To find which of 10 crystals of space group P3m1 that contain nitrogen has a mean nearest-neighbour distance of 2.224 Å within 0.020 Å, we run r2SCAN calculations in the unnamed plane-wave code, one candidate at a time. Below we list the mean atomic mass, which is already available for all candidates.

| candidate | mean atomic mass (u) |
|---|---|
| B2SbN | 39 |
| Al5GaP3N3 | 28 |
| Y2AlGaN4 | 41 |
| B2AsN | 28 |
| AlBN2 | 16 |
| TaNbN2 | 75 |
| B2PN | 17 |
| ZrHf2VN4 | 69 |
| ZrTiVN3 | 39 |
| ZrNbN | 66 |

For crystals of space group P3m1 that contain nitrogen, a higher mean atomic mass has mostly gone along with a larger mean nearest-neighbour distance in earlier results. That trend guides which candidate to try.

We begin with B2SbN, whose mean nearest-neighbour distance comes out as 1.791 Å.

Since the result is below the target, the next candidate should have a higher mean atomic mass. We pick ZrHf2VN4 (69 u), which gives 2.207 Å.

That settles it: this is the crystal the search set out to find.